Using HSE06 in the unnamed plane-wave code, we calculate the ionisation energy of 10 films that contain tellurium one after the other until one reaches 5.837 eV within 0.030 eV. The starting point is the band gap of each candidate, which earlier calculations supply as follows.

| candidate | crystal structure | film | band gap (eV) |
|---|---|---|---|
| MgZn2Hg2Te5(100) | I-4m2 | 4.5 Å | 2.24 |
| Zn4CdTeSe4(11-20) | R3m | 6.1 Å | 2.63 |
| ZnTe(11-20) | P6_422 | 11.4 Å | 1.19 |
| Zn4BeTe2Se3(100) | Imm2 | 8.1 Å | 2.62 |
| Al2CuAgTe4(100) | I-42m | 6.1 Å | 1.44 |
| In2CuAgTe2Se2(100) | C2 | 12.2 Å | 1.33 |
| Mg2CdHgTe4(11-20) | P3m1 | 4.6 Å | 3.00 |
| GeSn4Te5(110) | I4 | 13.9 Å | 1.20 |
| ZnCd4Te4Se(100) | I-4m2 | 4.5 Å | 2.57 |
| Zn2BeTeSe2(11-20) | P3m1 | 8.0 Å | 2.99 |

Among films that contain tellurium, a larger band gap mostly goes with a higher ionisation energy, as earlier results show. The search uses this relation to choose its candidates.

A first calculation, for Al2CuAgTe4(100), returns 5.642 eV. Too low a value calls for a larger band gap. With 2.24 eV, MgZn2Hg2Te5(100) fits, and its calculation yields 5.559 eV. Contrary to the rule of thumb, MgZn2Hg2Te5(100) takes us further from the target. The band gap alone does not decide the outcome, and the search goes on. We are below the target and move to Zn4CdTeSe4(11-20), whose band gap of 2.63 eV is larger. This gives 6.096 eV. A straight line through the last two results puts the target at a band gap of about 2.44 eV. Among the remaining candidates, ZnCd4Te4Se(100) comes nearest (2.57 eV), and it gives 5.861 eV. This is the crystal the search looks for, and the search ends after four runs.